# Search over biaxial strain in the (001) plane for a target density of W3Mo4 (Fmmm)

A search was made for the biaxial strain in the (001) plane that brought the density of W3Mo4 (Fmmm) to 14.022 g/cm³, within 0.020 g/cm³, using calculations with PBE in VASP. No settings other than -1.6, -0.8, 0, +0.8 and +1.6 % could be used for the runs.

A first calculation was carried out at 0 % and gave 13.893 g/cm³.
The current value was too low, and because stretching a crystal usually lowers its density, the search turned to the side this implied. At −1.6 % the result was 14.146 g/cm³.
From a linear estimate based on the last two runs, the target was expected at about −0.82 %. The next run, at −0.8 %, gave 14.019 g/cm³.
This value satisfied the tolerance set for the target, and the search finished after three runs in total.